## Which of the crystals of space group P6_3/mmc that contain silicon has the wanted elastic constant C13

Here we search 9 crystals of space group P6_3/mmc that contain silicon for an elastic constant C13 of 118.3 GPa, allowing 3.0 GPa. The calculations use PET-MAD-S 1.6 in UPET 0.3.1 and treat one candidate at a time.

Earlier calculations provide the formation energy of every candidate, which we collect here.

| candidate | formation energy (eV/atom) |
|---|---|
| CdCuSi | 0.25 |
| Ti3SiB2 | −0.46 |
| CuAgSi | 0.23 |
| NaCuSi | 0.13 |
| Ti4SiC3 | −0.99 |
| Ti3AlSi2 | −0.31 |
| Ta4SiC3 | −0.69 |
| Ti3SiGe2 | −0.50 |
| MgHfSi | −0.24 |

For crystals of space group P6_3/mmc that contain silicon, earlier results suggest a simple trend: the formation energy and the elastic constant C13 tend to move in opposite directions, so a higher formation energy mostly means a lower elastic constant C13. We let this trend guide the search.

The calculation for NaCuSi comes first and gives 16.6 GPa. Since the value is too low, the next candidate should have a lower formation energy. We take Ta4SiC3, with −0.69 eV/atom, which gives 183.0 GPa. A linear estimate gives a formation energy of about −0.37 eV/atom. Among the remaining candidates, Ti3AlSi2 comes closest at −0.31 eV/atom. It gives 95.1 GPa. From a linear estimate based on the last two runs, the target should lie at a formation energy near −0.41 eV/atom. The closest candidate left is Ti3SiB2, with −0.46 eV/atom. Its result is 127.7 GPa. So the search ends without a match. Taking the results so far together with the rule that guided the search, the crystal we want should have a formation energy between −0.46 eV/atom and −0.31 eV/atom, yet none of the candidates we have not tried falls in that range. The closest we came was Ti3SiB2, at 127.7 GPa.